The task is to pick, from 10 crystals of space group Cm, a crystal with a formation energy of -0.35 eV/atom within 0.03 eV/atom. We calculate the formation energy with rev-vdW-DF2 in VASP, one candidate at a time. For each candidate the volume per atom is already known from earlier calculations. These values are collected below.

<table>
<tr><th>candidate</th><th>volume per atom (Å³)</th></tr>
<tr><td>Sn6Se11S</td><td>25.93</td></tr>
<tr><td>Ta4Se5S3</td><td>21.19</td></tr>
<tr><td>MoTeN3F3</td><td>22.14</td></tr>
<tr><td>GaSbTeSe2</td><td>26.28</td></tr>
<tr><td>Mo2Te3S</td><td>23.65</td></tr>
<tr><td>ZnSn3O4</td><td>16.60</td></tr>
<tr><td>Tl3AsSeS2</td><td>27.67</td></tr>
<tr><td>CuGeSn2O4</td><td>14.98</td></tr>
<tr><td>Si2PbS</td><td>24.73</td></tr>
<tr><td>Ga3InSe4</td><td>26.17</td></tr>
</table>

The choice is guided by a trend seen in earlier results for crystals of space group Cm: a larger volume per atom mostly comes with a higher formation energy. Starting with Ta4Se5S3, we obtain -0.96 eV/atom. The value lies below the target, so the next candidate should have a larger volume per atom. We choose Tl3AsSeS2 (27.67 Å³) and obtain -0.36 eV/atom. It matches the target of -0.35 eV/atom, and the search stops with this crystal.